The aim is to find the biaxial strain in the (001) plane for which LaCeCo2Si2 (P4mm) has a density of 6.904 g/cm³, with a tolerance of 0.005 g/cm³. Each run is a calculation with PBEsol in VASP. Keep in mind that runs exist for -1, -0.5, 0, +0.5 and +1 % only.

The first run, at -0.5 %, gives 6.890 g/cm³.

The value so far is too low. Since stretching a crystal usually lowers its density, the next run moves to -1 %, which gives 6.913 g/cm³.

For the settings available, 6.904 g/cm³ cannot be hit. It lies between the results of the neighbouring settings -1 % and -0.5 %, and neither is within the tolerance. The nearest result is 6.913 g/cm³, from -1 %. Drawing a straight line between the two gives about -0.80 % for the target.